The target is a substitution energy of 1.3 eV within 0.1 eV. Candidates are 8 silicon-doped crystals, calculated successively with PBEsol in SIESTA.

Previously calculated changes in volume per atom of the candidates are given below.

| candidate | crystal structure | defect | change in volume (%) |
|---|---|---|---|
| Li4La2InTl | R-3m | Si-doped, cell of 32 atoms | -2.012 |
| AlInSbP | Pmm2 | Si-doped, cell of 32 atoms | 0.415 |
| Cu3PSe4 | Pmn2_1 | Si-doped, cell of 32 atoms | 0.033 |
| Li5NCl2 | R-3m | Si-doped, cell of 32 atoms | 9.132 |
| Cu2ZnSnSe4 | I-42m | Si-doped, cell of 32 atoms | -2.256 |
| ScInCu2O4 | P2/m | Si-doped, cell of 32 atoms | -4.142 |
| AlGaAg2O4 | P-3m1 | Si-doped, cell of 32 atoms | 0.277 |
| MgIn2S4 | I4_1/amd | Si-doped, cell of 28 atoms | -2.388 |

Among silicon-doped crystals, a larger change in volume per atom has mostly gone with a higher substitution energy in earlier results, and this guides the search.

1. We start with Si-doped Cu2ZnSnSe4, whose substitution energy comes out as 0.0 eV.
2. This is too low, so a crystal with a larger change in volume per atom follows: Si-doped AlInSbP (0.415 %), giving 1.3 eV.

This is the crystal sought, found after two runs.